We calculate the basal-plane product of resistivity and mean free path of MoP (WC type) with PBEsol in the unnamed plane-wave code at several values of the pressure, and stop when it reaches 12.341 ×10⁻¹⁶ Ω m² within 0.030 ×10⁻¹⁶ Ω m². At present the workflow accepts just the settings 0, 4, 8 and 16 GPa.

Our first run uses 0 GPa and returns 12.494 ×10⁻¹⁶ Ω m².

At the outermost setting the first run gives a value that is too high. The remaining candidates all lie on one side, and the next run, with 4 GPa, gives 12.350 ×10⁻¹⁶ Ω m². That meets the tolerance, and the search for 12.341 ×10⁻¹⁶ Ω m² ends here.